## Selection of a crystal with a given minimum direct gap from crystals that contain silicon

This search determines which of 9 crystals that contain silicon reaches a minimum direct gap of 1.70 eV within 0.20 eV. The minimum direct gap is obtained with PBE0 in the unnamed plane-wave code, for one candidate per run. The geometries are those obtained from an earlier relaxation with r2SCAN.

Each candidate is listed with its mean atomic mass, which does not need to be calculated.

| candidate | structure | mean atomic mass (u) |
|---|---|---|
| HfTiSi2S8 | I-4m2 | 44.92 |
| Zn2SiGeSb4 | I-4 | 89.81 |
| Si4Sn | C2/m | 46.21 |
| Na2La2Si3O10 | I4/mmm | 33.41 |
| CaZnSi2O6 | C2/c | 25.76 |
| Si4Ge | C2/m | 36.99 |
| CaCdSi2O6 | C2/c | 30.47 |
| Zn2SiGeP4 | I-4 | 44.42 |
| Zn2SiGeAs4 | I-4 | 66.40 |

Earlier results for crystals that contain silicon show that those with a higher mean atomic mass mostly have a smaller minimum direct gap. This guides the choice of candidates.

The search begins with Si4Ge, which gives 2.13 eV.

Above target. Selecting a higher mean atomic mass: Zn2SiGeP4, mean atomic mass 44.42 u, result 2.75 eV.

The value for Zn2SiGeP4 deviates from the trend expected from its mean atomic mass. Factors other than mean atomic mass evidently contribute. The search goes on. Since the value exceeds the target, the search moves to a higher mean atomic mass. Si4Sn, at 46.21 u, gives 1.60 eV.

This is the crystal that was looked for. No further candidates are examined.